Search over the biaxial strain in the (010) plane for NbVW2S8 (Pmm2), target mean nearest-neighbour distance 2.3852 Å, tolerance 0.0010 Å. Method PBE+D3(BJ), program VASP 6.6.1. Settings that can be run are limited to -1.5, -0.75, 0, +0.75 and +1.5 %.

Starting at +1.5 %, the result is 2.3998 Å. Value too high at this point. Because stretching a crystal usually moves its atoms apart, the correction points toward 0 %. Run at 0 %: 2.3898 Å. From a linear estimate through the last two points, the target lies at about −0.69 %. The nearest setting available is −0.75 %, which gives 2.3851 Å. The target was 2.3852 Å, and this result is within tolerance. Done.